Searching films with (010) faces that contain phosphorus for a target work function

The aim is to find, among 14 films with (010) faces that contain phosphorus, one whose work function is 3.73 eV to within 0.06 eV. Each candidate is calculated in turn with PBEsol, using the unnamed plane-wave code. Earlier calculations give the mean nearest-neighbour distance of each candidate, listed below.

| candidate | crystal structure | film | mean nearest-neighbour distance (Å) |
|---|---|---|---|
| NiAsP(010) | Pca2_1 | 11.1 Å | 2.233 |
| RuPSe(010) | P2_1/c | 11.8 Å | 2.329 |
| Pd3P(010) | Pnma | 3.7 Å | 2.287 |
| La5As4P(010) | Immm | 12.2 Å | 2.983 |
| TaAsP(010) | C2/m | 5.0 Å | 2.435 |
| Nb4As3P(010) | Cm | 5.1 Å | 2.491 |
| Hf3P2(010) | Pnma | 3.6 Å | 2.529 |
| TaNbAsP(010) | Imm2 | 8.5 Å | 2.508 |
| AuPd2P(010) | – | 7 Å, Au at the surface | 2.317 |
| ZnP2(010) | Pna2_1 | 5.1 Å | 2.210 |
| MnFeP2(010) | Pmn2_1 | 15.5 Å | 2.228 |
| Ga2InAsP2(010) | Imm2 | 6.0 Å | 2.401 |
| ScPd2P(010) | – | 7 Å, Sc at the surface | 2.357 |
| Nb10Sb6As9P5(010) | – | 8 Å, Sb at the surface | 2.552 |

Among films with (010) faces that contain phosphorus, a larger mean nearest-neighbour distance has mostly gone with a smaller work function in earlier results. We use that to guide the choice. The search begins with MnFeP2(010). Its work function is 4.93 eV. Being too high, this points towards a larger mean nearest-neighbour distance. The candidate Nb10Sb6As9P5(010), with a mean nearest-neighbour distance of 2.552 Å, gives 4.50 eV. The value lies above the target, and La5As4P(010), whose mean nearest-neighbour distance of 2.983 Å is larger, is tried next. The result is 3.71 eV. This is the crystal we were looking for, so the search stops here.